At what pressure does the onset of strong absorption of CO2 (rutile) reach 8.63 eV, within 0.02 eV? Calculations with LAK in VASP 6.6.1 answer this. All structures come from an earlier relaxation with HSE06+D3. We may pick from 0, 2, 4 and 8 GPa. No other setting can be run.

The search begins at 0 GPa, with a result of 8.80 eV. The first run used the setting at one end of the range. Its result was too high. Only settings on one side remain, so 2 GPa comes next. It gives 8.64 eV. The result matches 8.63 eV within the tolerance. We stop here.